To find which of 10 crystals of space group P4/nmm has a Young's modulus of 226.39 GPa within 6.00 GPa, I calculated the candidates one by one with PBEsol in VASP. For reference, the candidates and their mean nearest-neighbour distance, known from earlier calculations, are:

| candidate | mean nearest-neighbour distance (Å) |
|---|---|
| ZrTiAg | 2.8273 |
| CsMgSb | 3.2159 |
| KMgSb | 3.1415 |
| HfGeS | 2.6243 |
| TaPd | 2.6849 |
| AgPb | 2.9396 |
| HfGeSe | 2.7098 |
| RbMgSb | 3.1782 |
| NaMgSb | 2.9796 |
| SrZnAsF | 2.5119 |

Among crystals of space group P4/nmm, a larger mean nearest-neighbour distance has mostly gone with a lower Young's modulus in earlier results, and I chose candidates accordingly.

Starting with CsMgSb, I obtain 30.89 GPa.

Since the result falls short of the target, the next candidate has a smaller mean nearest-neighbour distance. I took HfGeS (2.6243 Å) and obtained 225.66 GPa.

The search therefore ends here, with this crystal as the one sought.